Which strain along [001] under uniaxial stress gives TaVSe4 (Cmmm) a mean nearest-neighbour distance of 2.5177 Å, within 0.0005 Å? Runs with PBE in GPAW are used to find it. Runs are available only at -1.5, -0.75, 0, +0.75 and +1.5 %.

At 0 %, the first run gives 2.5152 Å. So far the result is too low. Because stretching a crystal usually moves its atoms apart, the search moved to +1.5 %. That run gave 2.5209 Å. A straight line through the last two runs reaches the target at about +0.66 %. The nearest available setting is +0.75 %. It gives 2.5179 Å. No further runs are needed. The tolerance is met.